# A crystal with a given band gap among crystals that contain iodine

Which of 14 crystals that contain iodine has a band gap of 2.9 eV, within 0.2 eV? The band gap is calculated with r2SCAN in the unnamed plane-wave code, one candidate at a time. Formation energy for each candidate, from earlier calculations:

```
candidate            formation energy (eV/atom)
K2Na2I2O (I4/mmm)                        -1.491
CsRbPb2I6 (Pmn2_1)                       -1.337
In2Ag2IBr2Cl (P4mm)                      -0.618
Cs2AuPI6 (P4/mmm)                        -0.864
LiCuIBr (P3m1)                           -1.040
AgHgI2 (P3m1)                            -0.204
K4I3Cl (Im-3m)                           -1.837
K4Na4I3ClO2 (Amm2)                       -1.528
Cs2PtI2Cl2 (Cmmm)                        -1.434
K2SiI5Br (I4mm)                          -1.076
Cs3La3Si2I4 (Cc)                         -1.128
FeAsI (Pmn2_1)                            0.124
K4I3Cl (Pm-3m)                           -1.893
Cs2GePbI6 (Fm-3m)                        -1.189
```

In earlier results for crystals that contain iodine, formation energies and band gaps mostly move in opposite directions, a higher formation energy going with a smaller band gap. This guides the choice.

Start with LiCuIBr: 2.2 eV. Too low, hence CsRbPb2I6, with formation energy -1.337 eV/atom, which is lower. It gives 2.9 eV. This matches 2.9 eV within the tolerance, so this crystal is the one looked for.